Calculations with PBE in VASP are carried out at several settings of strain along [100] under uniaxial stress in order to determine where the volume per atom of TaNb2VC2 (Cm) reaches 13.440 Å³, within 0.010 Å³. Runs can be carried out at 0, +1.2, +2.4 and +3.6 % only.

A first calculation is carried out at 0 %. It gives 13.372 Å³. The present value is too low. As stretching a crystal usually gives it more volume, the appropriate next setting is +2.4 %. The calculation at this setting gives 13.463 Å³. As the values at 0 % and +2.4 % lie on either side of the target, +1.2 % is taken as the next setting, with the result 13.414 Å³. Since +1.2 % and +2.4 % are neighbours and their results fall on either side of 13.440 Å³ without meeting the tolerance, no further setting remains to be tried. Of the two, +2.4 % comes closest, with 13.463 Å³. Interpolating linearly gives an estimate of about +1.8 %.